A search among crystals of two elements for a crystal with a given effective hole mass

Aim of this experiment: find, among 11 crystals of two elements, one with an effective hole mass of 1.91 mₑ (tolerance 0.08 mₑ). Method: LDA in GPAW, one candidate after the other. Structural relaxation was done beforehand, with r2SCAN+D3(BJ).

The following table gives, for each candidate, the minimum direct gap as found in earlier calculations.

| candidate | structure | minimum direct gap (eV) |
|---|---|---|
| HCl | Cmc2_1 | 5.364 |
| BeCl2 | Ibam | 6.353 |
| BeI2 | Ibam | 4.195 |
| MoS2 | P6_3/mmc | 1.632 |
| TeBr2 | rutile | 0.541 |
| GaSe | P6_3mc | 0.728 |
| BiCl | C2/m | 0.398 |
| TeI | C2/m | 0.615 |
| SO2 | Aea2 | 3.168 |
| BrF3 | Cmc2_1 | 2.298 |
| HfS2 | CdI2 type | 1.704 |

The choice is guided by earlier results for crystals of two elements. In those, crystals with a larger minimum direct gap mostly show a larger effective hole mass.

The first candidate is HfS2. Its effective hole mass comes out as 0.72 mₑ. The result is below the target. We therefore choose a candidate with a larger minimum direct gap, namely BeI2 (4.195 eV), and obtain 2.22 mₑ. Linear estimate from the last two points: a minimum direct gap of about 3.680 eV. The closest remaining candidate is SO2, at 3.168 eV, and it yields 1.89 mₑ. This value matches the target of 1.91 mₑ, so the crystal is the one sought, and we stop here.